### Matching a required minimum direct gap within crystals that contain antimony

Among 8 crystals that contain antimony, one with a minimum direct gap of 0.48 eV, within 0.01 eV, is sought. Calculations use LDA (VWN) in FLEUR, one candidate per run. The crystal structures were relaxed beforehand with a different method, rVV10. For guidance, the already known mean atomic mass of the candidates is tabulated below.

| candidate | mean atomic mass (u) |
|---|---|
| GeSb2Te4 (R-3m) | 118.1 |
| YPbSbI2 (P-6m2) | 134.3 |
| SnBiSbTe4 (R3m) | 137.1 |
| GeBiSb3S7 (P3m1) | 72.6 |
| GeBi2Sb2Te7 (P3m1) | 135.6 |
| GeBi2Sb2Te7 (P-3m1) | 135.6 |
| InGeSb3S7 (P3m1) | 64.8 |
| Ge2Sb2Te5 (P-3m1) | 114.1 |

For crystals that contain antimony, earlier results show that those with a higher mean atomic mass mostly have a smaller minimum direct gap. The next candidate is chosen on this basis.

First run: GeBi2Sb2Te7 (P3m1), giving 0.24 eV.

The result is below the target, so the next candidate has a lower mean atomic mass: GeBiSb3S7, at 72.6 u. It gives 0.36 eV.

To raise the value, a crystal with a lower mean atomic mass is taken: InGeSb3S7, at 64.8 u. Its result is 0.48 eV.

The target of 0.48 eV is met by this crystal, and the search stops here.